**Screening lead-doped crystals for a desired substitution energy**

The question considered here is which of 10 lead-doped crystals reaches a substitution energy of 1.7 eV to within 0.2 eV. Calculations in MACE 0.3.16 with MACE-MPA-0+D3(BJ) address it, candidate by candidate.

The following table lists the change in volume per atom of the candidates, taken from earlier calculations.

```
candidate    crystal structure                                                              defect  change in volume (%)
Sb2SeSI2                P2_1/m                                          Pb-doped, cell of 24 atoms                  -0.1
Al4GaSb2As3               Imm2                                          Pb-doped, cell of 30 atoms                   2.3
GaAlSb2                  P-4m2                                          Pb-doped, cell of 32 atoms                   1.8
GaIn3Se3S                 P3m1  Pb-doped, +3% biaxial strain in the (0001) plane, cell of 32 atoms                   0.1
AlInCdO4                   R3m                                          Pb-doped, cell of 28 atoms                   5.0
AlGaO3                    C2/m                                          Pb-doped, cell of 30 atoms                   5.3
Sb2TeSeS                  P2/m                                          Pb-doped, cell of 40 atoms                   0.8
Ga6AsN5                   P31m                                          Pb-doped, cell of 36 atoms                   2.8
Al2In3As4N                 R3m                                          Pb-doped, cell of 30 atoms                   2.4
In3AgP2Se2               P-4m2                                          Pb-doped, cell of 32 atoms                   1.0
```

As earlier results for lead-doped crystals show, those with a larger change in volume per atom mostly have a higher substitution energy as well, and this relationship informs the order in which candidates are examined.

1. The first candidate is Pb-doped GaAlSb2, with a substitution energy of 0.9 eV.
2. This value is too low, so a crystal with a larger change in volume per atom is considered next: Pb-doped Al2In3As4N, whose change in volume per atom is 2.4 %. It gives 1.7 eV.

This crystal is therefore the one that was sought, and the search ends after two runs.